Searching films that contain copper for a wanted surface energy

Which of 16 films that contain copper has a surface energy of 1.867 J/m², within 0.050 J/m²? We calculate the surface energy with EAM in LAMMPS 22 Jul 2025, one candidate at a time.

We already know the mean nearest-neighbour distance of every candidate from earlier calculations. Here they are.

| candidate | crystal structure | film | mean nearest-neighbour distance (Å) |
|---|---|---|---|
| FeNiCu(11-20) | P3m1 | 3.7 Å | 2.46 |
| NiCu5(010) | Cmmm | 21.2 Å | 2.53 |
| Fe2CoCu(110) | Pmmm | 8.3 Å | 2.49 |
| CuAu2(0001) | P-3m1 | 13.3 Å | 2.62 |
| Al3Cu4(11-20) | R-3m | 6.7 Å | 2.54 |
| CoNiCu(100) | I4mm | 4.9 Å | 2.43 |
| TiAlCu2(110) | P4mm | 10.3 Å | 2.58 |
| NiCu(110) | P4/mmm | 14.2 Å | 2.50 |
| Cu2Ag3(101) | P4/nmm | 5.6 Å | 2.65 |
| CoCuAg2(100) | Ama2 | 6.5 Å | 2.61 |
| CoNiCu2(100) | I-4m2 | 5.3 Å | 2.50 |
| TiAl4Cu(010) | Amm2 | 7.9 Å | 2.75 |
| Zr2Cu(110) | C2/m | 6.0 Å | 2.73 |
| NiCu4(001) | C2/m | 10.9 Å | 2.51 |
| CoCuPt2(110) | Pmmm | 6.5 Å | 2.56 |
| Al2CuAg2(001) | Immm | 13.6 Å | 2.72 |

Among films that contain copper, earlier results link mean nearest-neighbour distance and surface energy: those with a larger mean nearest-neighbour distance mostly have a lower surface energy. This helps us pick. We start with CuAu2(0001). The result is 1.190 J/m². Since the result is too low, we choose a crystal with a smaller mean nearest-neighbour distance. This is Fe2CoCu(110), at 2.49 Å. Its result is 1.496 J/m². Too low. We move to a smaller mean nearest-neighbour distance and pick CoNiCu(100), whose mean nearest-neighbour distance is 2.43 Å. This gives 1.984 J/m². A straight line through the last two results puts the target at a mean nearest-neighbour distance of about 2.44 Å. Of the remaining candidates, FeNiCu(11-20) comes nearest (2.46 Å). It gives 1.843 J/m². The result is within the tolerance of the target. We have found the crystal.